This entry records a search among 10 crystals of space group R-3m for a transverse speed of sound of 4.21 km/s, within 0.10 km/s. I run r2SCAN in VASP for one candidate at a time. The candidates and their mean atomic masses, which are already known:

```
candidate  mean atomic mass (u)
AlCuO2                     30.6
CuScO2                     35.1
K4CdAs2                    59.8
Cs4TeS                    115.2
RhPb                      155.1
Sn2SO3                     52.9
SiC                        20.0
BaTiF6                     37.4
CoPtO2                     71.5
Y3InN4                     54.7
```

The choice is guided by earlier results for crystals of space group R-3m, where a higher mean atomic mass has mostly come with a lower transverse speed of sound.

1. The first candidate is Y3InN4, and its transverse speed of sound comes out as 4.02 km/s.
2. The result is too low. Next is Sn2SO3, whose mean atomic mass is lower at 52.9 u, and it gives 3.08 km/s.
3. Against the rule of thumb, Sn2SO3 takes the value further from the target. So the mean atomic mass is not the only factor, and the search continues. To bring the value up I go to a lower mean atomic mass: AlCuO2 at 30.6 u gives 4.17 km/s.

The result is close enough to 4.21 km/s, which makes this the crystal I was after.